For Na3ScI6 (Fm-3m), the pressure is to be found at which the volume per atom equals 34.8 Å³ to within 0.5 Å³. The question is answered by calculations with PBE, using Quantum ESPRESSO. No settings other than 0, 1.5, 3, 4.5 and 6 GPa were considered in the calculations.

A first run is made at 0 GPa. It gives 42.5 Å³. The next run used 1.5 GPa, which gave 39.0 Å³. This setting was chosen on the side indicated by physics, since pressure lowers the volume per atom and the preceding value was too high.

The target is estimated at about 3.3 GPa by a straight line through the two latest runs. The nearest setting that can be used is 3 GPa, and it gives 36.6 Å³. By a linear estimate from the last two runs, the target lies at about 4.1 GPa. The run is made at the nearest available setting, 4.5 GPa, and gives 34.9 Å³. The target 34.8 Å³ is thereby reached within the tolerance, and no further runs were made.